Finding the biaxial strain in the (0001) plane that gives GaN (wurtzite) a chosen density

Which biaxial strain in the (0001) plane gives GaN (wurtzite) a density of 6.259 g/cm³ within 0.010 g/cm³? Runs with PBEsol in Quantum ESPRESSO answer this. Runs are possible only at -1.5, -0.75, 0, +0.75 and +1.5 %.

At 0 % the value is 6.114 g/cm³.

The value so far is too low. Since stretching a crystal usually lowers its density, the next setting is -1.5 %, which gives 6.253 g/cm³. The search is complete after two runs, as this result lies within tolerance.